Sought: the biaxial strain in its plane that gives Zr4Se7S (single layer) a minimum direct gap of 0.65 eV ± 0.01 eV. Method: GFN1-xTB. Program: tblite. Calculations are available only at -1.5, 0, +1.5 and +3 %.

Run 1: 0 %, result 0.69 eV. Above target, direction unknown. A second run at +3 % gives 0.75 eV.

A straight line through the last two runs reaches the target at about −2.0 %. The nearest available setting is −1.5 %, which gives 0.65 eV. This is within the tolerance of the target, and the search ends.

Below, each run described above appears in the order it was made.

```
strain (%)  minimum direct gap (eV)
0                              0.69
3                              0.75
−1.5                           0.65
```